# Tuning the density of Ru (hcp) by biaxial strain in the (0001) plane

The question is which biaxial strain in the (0001) plane brings the density of Ru (hcp) to 11.87 g/cm³, with a tolerance of 0.01 g/cm³. It is answered with CHGNet 0.3.0 calculations in the chgnet package. No runs can be made at settings other than -1.6, -0.8, 0, +0.8 and +1.6 %.

The first run, at 0 %, gives 12.02 g/cm³. The value so far is too high. Since stretching a crystal usually lowers its density, the next setting is +0.8 %, which gives 11.94 g/cm³.

A straight line through the last two runs reaches the target at about +1.50 %. The nearest available setting is +1.6 %, which gives 11.87 g/cm³. This meets the target within the tolerance. The search ends after three runs.